Here 13 crystals of space group P2_1/m are screened for a volume per atom of 20.34 Å³, with a tolerance of 0.60 Å³, by calculating one candidate after the other with PBEsol in VASP 6.6.1.

Below are the candidates together with their mean atomic mass, which is known already.

| candidate | mean atomic mass (u) |
|---|---|
| TiO2 | 26.6 |
| Ge | 72.6 |
| Ga | 69.7 |
| LaTlTe2 | 149.6 |
| SrO | 51.8 |
| Bi | 209.0 |
| MoTe2 | 117.0 |
| NaScSe2 | 56.5 |
| Sb | 121.8 |
| TiS3 | 36.0 |
| ZrSe3 | 82.0 |
| WS2 | 82.7 |
| CaSb2 | 94.5 |

Earlier results for crystals of space group P2_1/m show that those with a higher mean atomic mass mostly have a larger volume per atom, which helps guide the choice of the next candidate.

The first candidate is Bi, and its volume per atom comes out at 33.41 Å³. The result is too high, so a crystal whose mean atomic mass is lower comes next. That is CaSb2 (94.5 u), which gives 27.19 Å³. Being too high, this calls for a candidate with a mean atomic mass that is lower. TiS3, at 36.0 u, gives 18.14 Å³. The last two results, joined by a straight line, suggest a mean atomic mass of about 50.2 u. That makes SrO the next choice, with 51.8 u, and it returns 19.98 Å³. This crystal fits the requirement, so no further candidates need to be checked.